## Locating the strain along [100] under uniaxial stress at which Au2PdPt (P2/m) attains a given uniaxial stress

For Au2PdPt (P2/m), the question is which strain along [100] under uniaxial stress brings the uniaxial stress to −2.047 GPa, within 0.300 GPa. This is answered by calculations with PBEsol in VASP. Runs are limited to -1.5, -0.75, +0.75 and +1.5 %, and no intermediate settings are available.

The first run, at +1.5 %, gives 2.429 GPa. So far the value is too high. It is known that more stretching needs more tensile stress. The search therefore moves to −0.75 %, which gives −1.335 GPa. The last two results define a straight line that meets the target at about −1.18 %. At −1.5 %, the nearest setting available, the value is −2.715 GPa. None of the available settings gives a result within the tolerance of the target value. The target, −2.047 GPa, lies between the results for −1.5 % and −0.75 %, which are adjacent settings. The closest result is −2.715 GPa, for −1.5 %, and a straight line between the two results meets the target at about −1.14 %.